At what biaxial strain in the (100) plane does the band gap of Ba2HfTiO6 (P4/mmm) reach 1.677 eV, within 0.005 eV? We answer this with PBE calculations in VASP. Keep the available settings in mind. They are 0, +0.75, +1.5 and +2.25 %, and nothing in between.

At 0 %, the first run gives 1.785 eV. The first run sat at one end of the settings, and the value was too high. There is nowhere to go but the other way. So the next run uses +1.5 %, which gives 1.710 eV. A straight line through the last two points meets the target at roughly +2.16 %. So we try +2.25 % next. The result is 1.675 eV. That is within the tolerance, so the search stops here.